Calculations with PET-OMAD-S in UPET are used to search 12 lithium interstitials in crystals that contain tin for a defect formation energy of -0.359 eV, within 0.030 eV. One candidate is calculated at a time. Earlier calculations provide the maximum shift of a host atom for each candidate. These values are given in the following table.

```
candidate    crystal structure                             defect  max. shift of a host atom (Å)
Si3Ge4Sn                    Cm  Li interstitial, cell of 33 atoms                           0.08
Sn                     diamond  Li interstitial, cell of 33 atoms                           0.08
Si5GeSn6                    Cm  Li interstitial, cell of 25 atoms                           0.11
Si4GeSn5                   R3m  Li interstitial, cell of 31 atoms                           0.06
SnS2                     Fd-3m  Li interstitial, cell of 25 atoms                           0.03
Ba3ZrSn2O9              P4/mmm  Li interstitial, cell of 31 atoms                           0.38
Si3Ge2Sn2C3                R3m  Li interstitial, cell of 31 atoms                           0.14
SiGe2Sn                   Pmm2  Li interstitial, cell of 33 atoms                           0.06
GeSn               zinc blende  Li interstitial, cell of 33 atoms                           0.04
SiSn3                    P-4m2  Li interstitial, cell of 33 atoms                           0.08
MgSnN2                   P-6m2  Li interstitial, cell of 33 atoms                           0.15
Si2Ge3Sn                  P3m1  Li interstitial, cell of 25 atoms                           0.07
```

For lithium interstitials in crystals that contain tin, earlier results indicate that the defect formation energy is mostly higher where the maximum shift of a host atom is larger. This trend is used to select the next candidate. The initial candidate is the Li interstitial in Si3Ge2Sn2C3, which gives 0.132 eV. To lower the result, the next crystal has a smaller maximum shift of a host atom: the Li interstitial in Si4GeSn5, at 0.06 Å. Its calculation gives -0.341 eV. The search is therefore complete, with this crystal as the result after two runs.